### Picking a candidate from crystals of space group P-1 by minimum optical phonon frequency

We are looking among 10 crystals of space group P-1 for one with a minimum optical phonon frequency of 79.67 cm⁻¹, give or take 2.00 cm⁻¹. Candidates are calculated one by one with PET-MAD-S 1.6 in UPET 0.3.1. We already have the volume per atom of every candidate from earlier calculations. The table sums it up.

```
candidate   volume per atom (Å³)
KTlAs2F12                 14.489
TaVO5                     11.123
HfWSiGeO8                 10.122
RbKAs2F12                 14.370
YW6P4Cl4                  19.190
AlCuPt2F12                12.069
TaVSe5                    22.062
ZrHfSiGeO8                10.582
TaVS5                     19.046
LuAgSb4O12                13.748
```

Earlier work on crystals of space group P-1 gives a useful rule of thumb: larger volume per atom, mostly lower minimum optical phonon frequency. That is what steers the next pick.

For the first candidate, LuAgSb4O12, the minimum optical phonon frequency is 52.85 cm⁻¹.

Too low. Next is HfWSiGeO8, whose volume per atom is smaller at 10.122 Å³, and it gives 119.81 cm⁻¹.

A straight line through the last two results puts the target at a volume per atom of about 12.296 Å³. Of the crystals left, AlCuPt2F12 comes nearest, at 12.069 Å³, and it gives 81.56 cm⁻¹.

That matches the target of 79.67 cm⁻¹, and the search ends with this crystal.